We asked at which pressure the change in volume per atom of ZrTi3Si2Ge2 (Pm) reaches −2.452 %, to within 0.300 %, and answered this with r2SCAN calculations in VASP 6.6.1. Runs could be performed only at 4, 8, 12 and 16 GPa.

The search begins at 8 GPa, with a result of −4.956 %.
The value is below the target. Since one run alone cannot tell us which way to go, we tried 16 GPa next and obtained −8.898 %.
The linear estimate based on the last two runs is about 2.9 GPa. At 4 GPa, the nearest setting available, the result is −2.636 %.
The result falls within the tolerance, which completes the search after three runs.